Finding the pressure that gives LaAgO3 (cubic perovskite) a chosen volume per atom

The question for LaAgO3 (cubic perovskite) is at which pressure its volume per atom reaches 12.338 Å³, within 0.050 Å³. We answer it with rSCAN calculations in VASP. It is worth keeping in mind that the runs are limited to a fixed set of settings, namely 0, 5, 10 and 15 GPa.

The first run, at 0 GPa, gives 13.334 Å³.

Our current result is too high. We know from physics that pressure lowers the volume per atom. This points to 5 GPa as the next setting, and the calculation gives 12.966 Å³.

Drawing a straight line through the last two results, we expect the target near 13.5 GPa. We run the closest available setting, 15 GPa, and obtain 12.368 Å³.

The result therefore meets the target of 12.338 Å³ within the tolerance, and we end the search.